Screening of crystals of three elements by minimum direct gap

The question addressed was which of 11 crystals of three elements would have a minimum direct gap of 2.93 eV with a tolerance of 0.20 eV. Calculations with r2SCAN in VASP were performed on one candidate at a time. For each candidate, the mean nearest-neighbour distance obtained in earlier calculations is listed in the table that follows.

```
candidate,structure,mean nearest-neighbour distance (Å)
Mg4As2Se,P-6m2,2.5334
Pb5SeS4,C2/m,2.9869
ZrSi3O8,Immm,1.8058
Y4P2Te3,P-43m,2.9034
Al3Sb2As,Imm2,2.5384
MgZnS2,P4/mmm,2.5642
BaSiF6,R-3m,1.8337
Li2TlSb,Heusler,3.0463
Cs3AuGe4,Pmmn,2.9680
In2TeS2,I4_1md,2.5323
Al3InO6,R3,1.8926
```

Earlier work on crystals of three elements had shown a general tendency for a larger mean nearest-neighbour distance to accompany a smaller minimum direct gap, and the search followed this tendency. Li2TlSb was calculated first, and its minimum direct gap was found to be 0.54 eV. As the value fell short of the target, the next candidate was MgZnS2, whose mean nearest-neighbour distance was smaller at 2.5642 Å. The result was 1.41 eV. Being too low, the result led to the choice of In2TeS2, a crystal with a smaller mean nearest-neighbour distance of 2.5323 Å, which yielded 2.05 eV. To raise the result, a candidate with a smaller mean nearest-neighbour distance was selected, namely Al3InO6 (1.8926 Å). It gave 4.56 eV. The search ended without a match. The results so far, together with the rule that guided the search, placed the mean nearest-neighbour distance of the wanted crystal between 1.8926 Å and 2.5323 Å, but none of the untried candidates had a mean nearest-neighbour distance in that range. The closest result was that of In2TeS2, at 2.05 eV.